**Finding the strain along [110] under uniaxial stress that gives NaMnSb (P4/nmm) a chosen transverse strain**

Which strain along [110] under uniaxial stress gives NaMnSb (P4/nmm) a transverse strain of -0.50 %? A deviation of up to 0.05 % is accepted. The transverse strain is calculated with PBEsol in Quantum ESPRESSO. Only -2, -1, +1 and +2 % are open to calculation.

A first calculation at +1 % gives -0.26 %. The value so far is too high. Since a crystal that is stretched in one direction usually shrinks across it, the next setting is +2 %. It gives -0.48 %. That is within the tolerance, so no further run is needed. Total: two runs.